Calculations with PET-MAD-S 1.6 in UPET 0.3.1 are used to find which of 10 crystals of space group P1 has a shear modulus of 17 GPa, within 2 GPa. They are made for one candidate at a time. Previous calculations provide the volume per atom for all candidates. They are shown in the table that follows.

| candidate | volume per atom (Å³) |
|---|---|
| Al5Ga3P4N4 | 15.02 |
| AlGaCu2SeS3 | 19.24 |
| Zn4Cd8Te4SeS7 | 26.53 |
| ZnCu2SiSe3S | 20.29 |
| AlTlCu2SeS3 | 21.04 |
| Si10Ge5C | 19.39 |
| ZnAu2GeTe2Se2 | 27.49 |
| AlInCu2SeS3 | 20.51 |
| Ba2SeS3 | 30.77 |
| Al3GaPN3 | 12.64 |

For crystals of space group P1, previous results indicate that the volume per atom and the shear modulus tend to move in opposite directions, those with a larger volume per atom mostly having a lower shear modulus. We use this to pick candidates.

The search starts with Al5Ga3P4N4. Its shear modulus is 74 GPa. Too high. Following the rule of thumb, we choose Zn4Cd8Te4SeS7, whose volume per atom of 26.53 Å³ is larger, and find 17 GPa. This crystal is therefore the one we were looking for.